## Tuning the electron affinity of TlBr (single layer) by biaxial strain in its plane

The task is to find the biaxial strain in its plane at which the electron affinity of TlBr (single layer) reaches 2.387 eV, within 0.006 eV. This is determined by calculations with HSE06@PBE in GPAW 26.7.0. The calculations were performed on structures previously relaxed with PBE. Only the settings 0, +0.8, +1.6 and +3.2 % can be run.

A first calculation at 0 % yields 2.272 eV. The first run used a setting at one end of the range, and its result was too low. Only settings on one side of it remain, so +1.6 % is run next. It gives 2.341 eV. The linear estimate is +2.67 %. The next run is therefore at +3.2 %, and it gives 2.388 eV. The deviation from the target is within the tolerance, which ends the search.